# Grüneisen parameter across crystals with the half-Heusler structure that contain silicon: search for a target value

Goal: a Grüneisen parameter of 1.417 (tolerance 0.030) among 11 crystals with the half-Heusler structure that contain silicon. Method: PET-OMAD-S in UPET 0.3.1, one candidate per run. For each candidate, the bulk modulus from earlier calculations is as follows.

```
candidate  bulk modulus (GPa)
LiGaSi                   61.3
HfPtSi                  155.5
PdPtSi                  196.4
ZrPdSi                  138.8
NiSiGe                  129.8
RuWSi                   235.4
HfPdSi                  169.0
LiInSi                   50.6
PtIrSi                  243.2
NbRuSi                  188.4
ScAuSi                  122.6
```

Among crystals with the half-Heusler structure that contain silicon, earlier results indicate that a higher bulk modulus usually comes with a larger Grüneisen parameter. This tells me which candidate to try.

I began with NbRuSi, whose Grüneisen parameter I calculated as 2.204.

Since the value exceeds the target, I took LiInSi, whose bulk modulus is lower at 50.6 GPa. The result was 1.437.

This crystal is the one I was looking for.